I looked for the biaxial strain in the (001) plane that brings the mean nearest-neighbour distance of ZrHf2TiSi4 (Pm) to 2.5646 Å, within 0.0030 Å, using PET-MAD-S 1.6 in UPET and trying one setting after another. Runs are possible only at 0, +1.5, +3 and +4.5 %, so that is the set of settings to choose from.

The first setting was 0 %, with a result of 2.5435 Å. The value so far was too low, and since stretching a crystal usually moves its atoms apart, the next setting had to lie on the side that corrects this. I chose +1.5 %, which gave 2.5635 Å. Since this lies within the tolerance, the search was complete after two runs.